This brief seeks the biaxial strain in the (001) plane that brings the volume per atom of ZrHfO4 (P-4m2) to 11.27 Å³ within 0.04 Å³, using PET-MAD-S 1.6 in UPET 0.3.1. Runs can be performed only at -1, 0, +1 and +2 %.

The first run, at 0 %, gives 11.21 Å³. Current value: too low. As stretching a crystal usually gives it more volume, the search turns to +2 %, which returns 11.58 Å³. The results at 0 % and +2 % lie either side of the target, so +1 % comes next. It returns 11.39 Å³. The search ends without a match. The target of 11.27 Å³ falls between the results for neighbouring settings 0 % and +1 %, yet both miss the tolerance. 0 % comes closest, with 11.21 Å³, and linear interpolation puts the target near +0.3 %.